## Finding a target longitudinal speed of sound in crystals that contain yttrium

Which of 10 crystals that contain yttrium has a longitudinal speed of sound of 5.3 km/s, within 0.2 km/s? We calculate the longitudinal speed of sound one candidate at a time with PBEsol in VASP.

Each candidate's mean atomic mass is given here:

| candidate | structure | mean atomic mass (u) |
|---|---|---|
| Y3Zn2Ag | P4/mmm | 84.2 |
| Y4Sb3P | Pm-3m | 94.0 |
| Y3Sc2InN6 | P2/m | 46.3 |
| CaY2Te3Se | Pm | 97.1 |
| Na3LuY2S6 | C2/m | 51.2 |
| YScGa2O6 | R3 | 36.9 |
| YIn4N5 | I4/m | 61.8 |
| YAu2 | I4/mmm | 160.9 |
| Y2ScAlN4 | P2/m | 38.2 |
| YMg | CsCl type | 56.6 |

Among crystals that contain yttrium, mean atomic mass and longitudinal speed of sound mostly move in opposite directions: a higher mean atomic mass tends to mean a lower longitudinal speed of sound. This guides our choice.

1. The first candidate is Na3LuY2S6. Its longitudinal speed of sound comes out as 4.9 km/s.
2. Below target. Y2ScAlN4 has a lower mean atomic mass, 38.2 u, and gives 8.1 km/s.
3. The linear estimate is a mean atomic mass of about 49.6 u. The closest remaining candidate is Y3Sc2InN6, at 46.3 u, which gives 7.6 km/s.

The search ends without a match. The results so far and the search rule point to a mean atomic mass between 46.3 u and 51.2 u. No untried candidate lies in that range. The closest result was for Na3LuY2S6, at 4.9 km/s.